This section follows a search for the thickness of a film with (001) faces that gives MgO (rock salt) a band gap of 7.66 eV, within 0.01 eV, the band gap being calculated with GLLB-SC in GPAW. All structures had first been relaxed with PBE, and the present calculations were carried out on these relaxed structures. Only the settings 4.3, 8.5, 12.8 and 17 Å are open to calculation, which means that the value in question has to be located within this fixed set.

At 8.5 Å, the starting point, the result is 7.59 eV. This is too low, and since a single run does not show which way to go, a second run is made at 12.8 Å. It gives 7.66 eV. With this value inside the tolerance, the search comes to an end.